Calculations with PBEsol in VASP are used to locate the biaxial strain in the (0001) plane at which the density of MgGeN2 (R-3m) equals 5.597 g/cm³ to within 0.020 g/cm³. Runs are available only at -2, -1, 0, +1 and +2 %.

We begin at 0 % and obtain 5.487 g/cm³.

The result so far is too low. Since stretching a crystal usually lowers its density, the next run uses -1 %, which gives 5.584 g/cm³. This meets the target of 5.597 g/cm³ within the allowed deviation. No further runs are needed.